For CdHg5S6 (Pm) we ask which share of S replaced by Se gives a volume per atom of 29.20 Å³ within 0.20 Å³. The answer comes from a series of SevenNet-0+D3(BJ) calculations carried out in SevenNet 0.13.0. Our choice is restricted to 0, 16.7, 50, 83.3 and 100 %, because these are the only settings at which a run can be done.

Our first calculation is at 16.7 %. It gives 26.49 Å³. Since the result is too low and one run gives no direction, we add a run at 0 %. It gives 25.93 Å³.

A linear estimate from the last two runs puts the target near 98 %. We run at 100 %, the closest available setting, and get 29.47 Å³. Since the results at 16.7 % and 100 % are on opposite sides of the target, the next run is at 83.3 %, in between. It gives 28.72 Å³. No available setting meets the target. The neighbouring settings 83.3 % and 100 % bracket 29.20 Å³, yet neither result is within the tolerance. We keep 100 % as the closest, with 29.47 Å³, and note that a straight line between the two results crosses 29.20 Å³ at about 94 %.

The table below lists every run described above, in the order in which it was made.

| share replaced (%) | volume per atom (Å³) |
|---|---|
| 16.7 | 26.49 |
| 0 | 25.93 |
| 100 | 29.47 |
| 83.3 | 28.72 |